At which strain along [110] under uniaxial stress does the volume per atom of SrSn2PbO6 (I-42m) reach 13.85 Å³, within 0.01 Å³? We answer this with PBE calculations in VASP. We can only run the calculation at -1.5, -1, -0.5 and 0 %. No other settings are available.

We start at 0 %. The result is 13.88 Å³. So far the result is too high. Because stretching a crystal usually gives it more volume, the next setting is -1 %. It gives 13.81 Å³. Fit a straight line to the last two points. It predicts the target at about -0.43 %. So we try -0.5 %, which gives 13.85 Å³. The result lies within the tolerance of the target value. We stop.